Search among 13 crystals that contain platinum for a mean nearest-neighbour distance of 1.82 Å, tolerance 0.02 Å. Each candidate run separately with PBE in SIESTA. Each candidate's mean atomic mass is already available. Here it is.

```
candidate              mean atomic mass (u)
Pt5IrSiGe2 (Pm)                      149.00
Fe3CoPt4 (C2/m)                      125.85
NiCu5AgPt (Pmm2)                      84.92
AgPt3 (Cu3Au type)                   173.28
Fe3Ni2Pt (P4/mmm)                     80.00
V2NiPtSi4 (Pm)                        58.50
ZnAlPt (half-Heusler)                 95.81
CoPt (P4/mmm)                        127.01
AgPt (Pmmn)                          151.48
PtRhRu2 (P4mm)                       125.03
CoPt2Rh (C2/m)                       138.00
PtIrGe2 (Pmc2_1)                     133.14
Li2PtH4 (I4/mmm)                      30.43
```

Earlier results on crystals that contain platinum: mean atomic mass and mean nearest-neighbour distance mostly rise together. A higher mean atomic mass usually means a larger mean nearest-neighbour distance. This guides which candidate to try.

1. First calculation, Fe3CoPt4: 2.68 Å.
2. Over target, so lower mean atomic mass next. Candidate Li2PtH4, mean atomic mass 30.43 u. Result: 1.82 Å.

The crystal we looked for is found. The search ends.